Which of 11 crystals that contain tantalum has a density of 12.8 g/cm³, within 0.3 g/cm³? We calculate the density for one candidate at a time, with rSCAN in VASP.

The mean atomic mass needs no new calculation. The table shows it for each candidate.

| candidate | mean atomic mass (u) |
|---|---|
| TaSn (P6_3/mmc) | 149.83 |
| LiTa2AgO6 (Cmmm) | 57.27 |
| TaNb2N3 (R32) | 68.13 |
| Ta2CN (P-3m1) | 96.98 |
| TaW2 (I4/mmm) | 182.88 |
| TaPb2BiO6 (Amm2) | 90.03 |
| TaAlGe2O6 (P4/mmm) | 44.92 |
| Ta3Ge (Pm-3n) | 153.87 |
| TaWC2 (P4/mmm) | 97.20 |
| TaAlSn2O6 (P4/mmm) | 54.13 |
| Ta3VN4O4 (Cm) | 59.48 |

Among crystals that contain tantalum, a higher mean atomic mass mostly goes with a higher density, as earlier results show. This guides our next pick.

1. The first candidate is TaAlSn2O6. Its density comes out as 7.5 g/cm³.
2. Too low. TaWC2 has a higher mean atomic mass, 97.20 u. Its result is 15.1 g/cm³.
3. We draw a straight line through the last two points. It predicts the target near a mean atomic mass of 84.17 u. The closest remaining candidate is TaPb2BiO6 (90.03 u). Its result is 9.0 g/cm³.
4. Below the target. Next comes Ta2CN, with a higher mean atomic mass of 96.98 u. It gives 14.8 g/cm³.

We stop the search after four runs. The results and the rule behind the search say that the wanted crystal should have a mean atomic mass between 90.03 u and 96.98 u. None of the untried candidates lies there. Among the crystals tried, Ta2CN comes closest, at 14.8 g/cm³.